Calculations with SevenNet-l3i5 in SevenNet are used to find the pressure at which the volume per atom of CoPtO2 (R-3m) matches 10.34 Å³, with a tolerance of 0.02 Å³. Runs were possible at 0, 5, 10 and 15 GPa only, and the discussion below is confined to these settings.

The first calculation, at 0 GPa, gives 10.56 Å³. At 10 GPa, the calculation gives 10.34 Å³. This setting was selected because the preceding value was too high and because pressure lowers the volume per atom. As this value is within the tolerance of the target, the search is concluded, having required two runs in total.